Using UPET 0.3.1 with PET-OMat-S, the c-axis lattice thermal conductivity at 300 K is calculated for one candidate at a time, to find which of 9 crystals of space group R-3c has a value of 19.4 W/(m K), within 0.6 W/(m K). Each candidate's mean atomic mass is known in advance and appears in the table below.

```
candidate,mean atomic mass (u)
Al2S3,30.0
AlF3,21.0
LaAlO3,42.8
CaCO3,20.0
Al2Se3,58.2
CaGeO3,32.1
AlBO3,17.2
MgCO3,16.9
TaAgO3,67.4
```

Among crystals of space group R-3c, the c-axis lattice thermal conductivity at 300 K has mostly been found to decrease as the mean atomic mass becomes higher in earlier results, so this helped decide which candidate to try next. LaAlO3 is calculated first, with a result of 8.2 W/(m K). This is too low, so the next candidate has a lower mean atomic mass: AlF3, with 21.0 u. It gives 19.0 W/(m K). The result is within the tolerance, which means this crystal is the answer, found after two runs.